**Finding a crystal with a set band gap among crystals that contain lanthanum**

The target is a band gap of 3.27 eV, within 0.10 eV. The candidates are 9 crystals that contain lanthanum. Each run uses PBEsol in SIESTA 5.4.2 on one candidate.

Earlier calculations give the formation energy for every candidate. They are listed below.

| candidate | structure | formation energy (eV/atom) |
|---|---|---|
| LaCo2Ge2 | I4/mmm | -0.580 |
| La2YAlO6 | P4/mmm | -3.268 |
| Ca2LaNbO6 | Pmm2 | -3.018 |
| NaLaZr2O6 | Pmm2 | -3.397 |
| LaPt2GeAs | Pmm2 | -0.939 |
| La2HfZnO6 | Fm-3m | -3.083 |
| LaY2ScO6 | P3m1 | -3.610 |
| LaAl4 | I4/mmm | -0.336 |
| LaBiO4 | C2/c | -2.018 |

Among crystals that contain lanthanum, a higher formation energy mostly goes with a smaller band gap. The search uses this to pick candidates.

Candidate 1 is La2YAlO6, with a band gap of 1.71 eV.

The value is below the target. The next candidate should have a lower formation energy. LaY2ScO6 has -3.610 eV/atom, and it gives 3.50 eV.

The last two results define a straight line. It reaches the target at a formation energy of about -3.566 eV/atom. NaLaZr2O6 is nearest among those left, at -3.397 eV/atom, and it gives 3.33 eV.

The result for NaLaZr2O6 is 3.33 eV. This meets the target.